Below, the biaxial strain in the (001) plane is varied for HfWSi2O8 (Imm2) until its volume per atom lies within 0.020 Å³ of 10.133 Å³. The calculations were done in UPET with PET-OMat-S. Keep in mind that runs exist for -1, 0, +1 and +2 % only.

At 0 %, the first run gives 10.291 Å³. At this point the result is too high. It is known that stretching a crystal usually gives it more volume. The search therefore continues with −1 %, and the value becomes 10.138 Å³. Since this is within the tolerance, the search is complete.